### Finding the strain along [100] under uniaxial stress at which CsSnI2Br (P4/mmm) has the desired transverse strain

The aim is to find the strain along [100] under uniaxial stress at which the transverse strain of CsSnI2Br (P4/mmm) comes to −0.08 %, within 0.02 %. Calculations with PET-MAD-S 1.6 in UPET are used for this. Only the settings -1.5, -0.75, +0.75 and +1.5 % are available for runs.

The first run, at −0.75 %, gives 0.09 %. The value obtained is too high. Physically, a crystal that is stretched in one direction usually shrinks across it. The search accordingly proceeds to +1.5 %, with a result of −0.16 %.

By a linear estimate from the last two runs, the target lies near +0.78 %. The closest available setting, +0.75 %, gives −0.08 %. This is within the tolerance, and the search ends here.

For reference, the runs are collected in the following table in the order carried out.

```json
[
  {"strain (%)": -0.75, "transverse strain (%)": 0.09},
  {"strain (%)": 1.5, "transverse strain (%)": -0.16},
  {"strain (%)": 0.75, "transverse strain (%)": -0.08}
]
```